### Biaxial strain in the (001) plane needed for a given band gap of GeSiC2 (P-4m2)

For GeSiC2 (P-4m2), the biaxial strain in the (001) plane is adjusted until the band gap comes to 1.363 eV, within 0.010 eV. The band gap is calculated with LDA in Quantum ESPRESSO 7.5. Runs are available only at -2.25, -1.5, -0.75 and 0 %.

The search starts at 0 %. The result is 1.441 eV. The starting setting was the most extreme one available. Its value exceeded the target. Settings on the far side do not exist, so the search moved the other way. With -1.5 %, the value is 1.285 eV.

The last two runs, joined by a straight line, point to about -0.75 %. The next run is at -0.75 %, the nearest setting. It gives 1.363 eV. The search finished after three runs. The last result is within the tolerance.